The task is to find the pressure at which the mean nearest-neighbour distance of TiCoAs (half-Heusler) reaches 2.4071 Å, within 0.0020 Å. This is answered by calculations with r2SCAN+rVV10 in VASP 6.6.1. The settings for which runs can be made are limited to 0, 2.5, 5 and 10 GPa. Values between or beyond these cannot be calculated.

The initial calculation at 10 GPa yields 2.3673 Å. The current value is too low. It is known that pressure usually brings the atoms closer together, so the search continues with 2.5 GPa, which yields 2.3959 Å. The straight line through the two most recent results meets the target at roughly -0.4 GPa. At 0 GPa, the nearest setting available, the result is 2.4066 Å. This result is acceptable within the tolerance, which ends the search.